Candidates: 10 films that contain phosphorus. Wanted: an electron affinity of 4.15 eV, tolerance 0.07 eV. The electron affinity is computed candidate by candidate with PBEsol in the unnamed plane-wave code.

Earlier calculations give the band gap for every candidate. These values are listed here.

| candidate | crystal structure | film | band gap (eV) |
|---|---|---|---|
| Al2GaInP4(11-20) | R3m | 7.9 Å | 1.30 |
| Al4As3P(10-10) | – | 14 Å, P at the surface | 1.51 |
| GaSbP2(010) | Ima2 | 9.6 Å | 0.53 |
| Be5Sn5As4P6(110) | – | 10 Å, As at the surface | 0.23 |
| GaIn3P4(010) | Cm | 10.2 Å | 0.97 |
| AlIn4Sb2P3(11-20) | R3m | 4.3 Å | 1.58 |
| InP(110) | zinc blende | 4.2 Å | 1.72 |
| LaZnPO(100) | P4/nmm | 12.0 Å | 1.03 |
| Mg3P2(0001) | P-3m1 | 13.0 Å | 1.70 |
| ZnBeGeSnP4(100) | I-4 | 13.5 Å | 0.16 |

Earlier results for films that contain phosphorus show a trend. Those with a larger band gap mostly have a smaller electron affinity. This guides the choice of the next candidate.

Candidate 1 is LaZnPO(100). The calculated electron affinity is 2.86 eV. Too low. So the next pick has a smaller band gap. ZnBeGeSnP4(100), with 0.16 eV, gives 4.85 eV. The two latest results on a straight line point to a band gap near 0.47 eV. Of the remaining crystals, GaSbP2(010) is closest, with 0.53 eV. It gives 4.03 eV. That is too low. Next comes a crystal with a smaller band gap: Be5Sn5As4P6(110), at 0.23 eV. It gives 4.69 eV. Search ended without a match. From the results so far and the search rule, the wanted crystal should have a band gap between 0.23 eV and 0.53 eV. No untried candidate has a band gap in that range. Closest result: GaSbP2(010), at 4.03 eV.